The aim is to find the share of Al replaced by Ga at which BaAl2O4 (P6_322) has a formation energy of -2.31 eV/atom, to within 0.04 eV/atom. Each run uses HSE06 in VASP. The accessible settings are limited to 0, 25, 50, 75 and 100 %.

The first run, at 25 %, gives -2.99 eV/atom.

Since the value is too low and one run cannot indicate the direction, 75 % is tried next and gives -2.55 eV/atom.

The target has not yet been reached in this direction, so 100 %, further along, is tried next and gives -2.33 eV/atom.

The search ends here, after three runs. The result is within the tolerance.